## Searching crystals that contain oxygen for the desired mean nearest-neighbour distance

This section follows a search through 12 crystals that contain oxygen for a mean nearest-neighbour distance of 2.25 Å, with a tolerance of 0.01 Å, where each candidate was calculated in turn with revTPSS in VASP. The following table gives the known mean atomic mass of each candidate.

| candidate | mean atomic mass (u) |
|---|---|
| LaScO3 (cubic perovskite) | 46 |
| CuScO2 (P6_3/mmc) | 35 |
| ZrGe2SnO6 (R3m) | 45 |
| HfSn3O6 (P4/mmm) | 63 |
| Mg2SiO4 (spinel) | 20 |
| SrTiO3 (I4/mcm) | 37 |
| LiBiO3 (R-3c) | 53 |
| LaLuO3 (cubic perovskite) | 72 |
| K3NbO8 (I-42m) | 28 |
| AlGaO3 (cubic perovskite) | 29 |
| GeSn3O8 (C222) | 46 |
| Ba2CaMoO6 (Fm-3m) | 51 |

For crystals that contain oxygen, previous results indicate that the mean nearest-neighbour distance is mostly larger when the mean atomic mass is higher, and the search made use of this.

SrTiO3 is taken first, and its mean nearest-neighbour distance comes to 2.11 Å.

As the result falls short of the target, Ba2CaMoO6, with a higher mean atomic mass of 51 u, is calculated next and gives 2.18 Å.

A linear estimate based on the last two results suggests a mean atomic mass of about 65 u. The nearest remaining candidate is HfSn3O6, at 63 u, with a result of 2.20 Å.

The value is too low, which points to a crystal with a higher mean atomic mass, and LaLuO3, whose mean atomic mass is 72 u, yields 2.25 Å.

The value is close enough to 2.25 Å to identify this crystal as the one sought, after four runs.